### Target lattice parameter a of Nb (bcc): determination of the share of Nb replaced by In

At which share of Nb replaced by In does the lattice parameter a of Nb (bcc) reach 3.37 Å, within 0.02 Å? Calculations with PBEsol in VASP answer this. Settings other than 0, 25, 50, 75 and 100 % are not available.

The search begins at 100 %, giving 3.73 Å. The first run used an extreme setting and gave a value that is too high, which leaves settings on one side only. The next is 50 %, giving 3.36 Å. The target 3.37 Å is met within the tolerance, which ends the search after two runs. Interpolated between runs, 3.37 Å corresponds to about 51.4 %.